Selecting from crystals that contain zirconium by formation energy

The question is which of 14 crystals that contain zirconium has a formation energy of −2.58 eV/atom within 0.10 eV/atom. To answer it, we calculate the formation energy with PBE in CP2K 2026.2, taking the candidates one by one. Before starting, we list the mean nearest-neighbour distance of each candidate, which is known from earlier calculations.

```json
[
  {"candidate": "ZrTi2VSi2Ge2", "structure": "Pmmm", "mean nearest-neighbour distance (Å)": 2.6052},
  {"candidate": "Zr2AlTlO6", "structure": "Amm2", "mean nearest-neighbour distance (Å)": 1.9871},
  {"candidate": "ZrTi3Si3Ge", "structure": "Pm", "mean nearest-neighbour distance (Å)": 2.5504},
  {"candidate": "ZrHfSi4", "structure": "P2/c", "mean nearest-neighbour distance (Å)": 2.6441},
  {"candidate": "Zr3MoN2", "structure": "Imm2", "mean nearest-neighbour distance (Å)": 2.1611},
  {"candidate": "ZrPbAsN", "structure": "P3m1", "mean nearest-neighbour distance (Å)": 2.4890},
  {"candidate": "BaZrSe3", "structure": "P6_3/mmc", "mean nearest-neighbour distance (Å)": 2.8931},
  {"candidate": "ZrHfGe2O8", "structure": "I-4", "mean nearest-neighbour distance (Å)": 1.8566},
  {"candidate": "ZrHfO4", "structure": "P2_1", "mean nearest-neighbour distance (Å)": 2.0792},
  {"candidate": "ZrNbMo2N4", "structure": "Cmmm", "mean nearest-neighbour distance (Å)": 2.2015},
  {"candidate": "ZrTa3Si4", "structure": "Pmm2", "mean nearest-neighbour distance (Å)": 2.6385},
  {"candidate": "ZrPd3Si3Ge", "structure": "Pm", "mean nearest-neighbour distance (Å)": 2.5292},
  {"candidate": "Ba2ZrSnO6", "structure": "P4/mmm", "mean nearest-neighbour distance (Å)": 2.2838},
  {"candidate": "BaSrZr2O6", "structure": "Amm2", "mean nearest-neighbour distance (Å)": 2.2584}
]
```

Among crystals that contain zirconium, a larger mean nearest-neighbour distance has mostly gone together with a higher formation energy in earlier results. We use this trend to decide which candidate to try next.

Beginning with ZrPd3Si3Ge, we find a formation energy of −0.41 eV/atom.

As the last result is too high, we pick Zr2AlTlO6, whose mean nearest-neighbour distance of 1.9871 Å is smaller, and find −2.63 eV/atom.

Since this is within the tolerance of the target, this crystal is the one we were looking for.